### Screening crystals of space group P2 by formation energy

Using MACE 0.3.16 with MACE-MPA-0, we calculate the formation energy of 15 crystals of space group P2, one at a time, looking for a value of -3.104 eV/atom within 0.100 eV/atom.

Earlier calculations give the mean nearest-neighbour distance of each candidate, as listed in the table below.

| candidate | mean nearest-neighbour distance (Å) |
|---|---|
| GeSnBi2Sb2S8 | 2.6148 |
| YScTaNbO8 | 1.9802 |
| Hf2TiSi3O12 | 1.6973 |
| Li2ZnSiGeO6 | 1.7588 |
| HfTaVSi6 | 2.5414 |
| Li2ZnGe2O6 | 1.8146 |
| GeSnBi2Sb2Se8 | 2.7378 |
| GeSnBi2Sb2Te8 | 2.9342 |
| Si2GeSn3O12 | 1.7511 |
| InCu3O2 | 1.9422 |
| Li2ZnSi2O6 | 1.7296 |
| ZrHfCoNi3Si4 | 2.3791 |
| ZrVMoSi6 | 2.5319 |
| Na6BiSbO8 | 2.1636 |
| Co2NiCu3Ir2 | 2.5564 |

For crystals of space group P2, previous calculations suggest that the mean nearest-neighbour distance and the formation energy tend to rise together. We choose the next candidate on that basis. The first candidate is HfTaVSi6, whose formation energy comes out at -0.424 eV/atom. Too high. A smaller mean nearest-neighbour distance should help, so Li2ZnSi2O6 is next, with a mean nearest-neighbour distance of 1.7296 Å. It gives -2.524 eV/atom. Since the value is too high, we try Hf2TiSi3O12, whose mean nearest-neighbour distance is smaller at 1.6973 Å. The result is -3.168 eV/atom. Hf2TiSi3O12 meets the target with -3.168 eV/atom, after three runs.